## Finding the biaxial strain in the (0001) plane that gives GaN (wurtzite) its wanted minimum direct gap

Which biaxial strain in the (0001) plane gives GaN (wurtzite) a minimum direct gap of 1.65 eV, within 0.01 eV, is the question here, and calculations with PBE+D3(BJ) in VASP settle it. We take the geometries from an earlier relaxation with PBE. We restrict the runs to -1.5, -0.75, 0, +0.75 and +1.5 %, and no intermediate settings are computed.

The first run, at 0 %, gives 1.72 eV. We need a second point to find the direction, as the result is too high. At -0.75 %, the calculation yields 1.75 eV. A straight line through the last two runs reaches the target at about +1.75 %. The nearest available setting is +1.5 %, and it gives 1.54 eV. The results at 0 % and +1.5 % fall on either side of the target. A run at +0.75 %, in between, gives 1.65 eV. This meets the target of 1.65 eV within the tolerance, so no further runs are needed.